Which of 10 crystals that contain arsenic has a longitudinal speed of sound of 4.4 km/s, within 0.1 km/s? We calculate the longitudinal speed of sound with MACE-MPA-0 in MACE 0.3.16, one candidate at a time. The table below gives the known mean atomic mass of each candidate.

```
candidate      structure  mean atomic mass (u)
In5SbAs4             R3m                 99.55
GaIn5As4N2            P1                 80.96
CuGeAsS              R3m                 60.79
ScGaInAs3           I4mm                 75.71
Rb5Sr2As3         I4/mmm                 82.73
Si2AsP3O14            P1                 22.40
ScNiAs      half-Heusler                 59.52
AlGa3SbAs3          P3m1                 72.83
Ga7As3P4             R3m                 59.77
SrVNiAs2           I-4m2                 69.42
```

The choice of the next candidate follows a trend seen in earlier results for crystals that contain arsenic: a higher mean atomic mass mostly comes with a lower longitudinal speed of sound.

The search starts with In5SbAs4. Its longitudinal speed of sound is 3.7 km/s.

We are below the target and move to Rb5Sr2As3, whose mean atomic mass of 82.73 u is lower. This gives 2.9 km/s.

Contrary to the rule of thumb, Rb5Sr2As3 takes us further from the target. The mean atomic mass alone does not decide the outcome, and the search goes on. We are below the target and move to CuGeAsS, whose mean atomic mass of 60.79 u is lower. This gives 4.4 km/s.

Here the result agrees with the target of 4.4 km/s, which identifies this crystal as the one sought.